For Sn2Se3S (P-3m1), the question is which biaxial strain in the (0001) plane brings the density to 5.559 g/cm³, within 0.007 g/cm³. This is answered by calculations with r2SCAN+D3(BJ) in VASP. Runs are limited to -1, -0.5, 0, +0.5 and +1 %, and no intermediate settings are available.

At -1 %, the starting point, the result is 5.578 g/cm³. So far the value is too high. It is known that stretching a crystal usually lowers its density. The search therefore moves to -0.5 %, which gives 5.544 g/cm³. The settings -1 % and -0.5 % are neighbours, and their results bracket the target of 5.559 g/cm³. Neither result is within the tolerance, so no setting satisfies the search. The best available is -0.5 %, which gives 5.544 g/cm³, while a linear estimate places the target at about -0.72 %.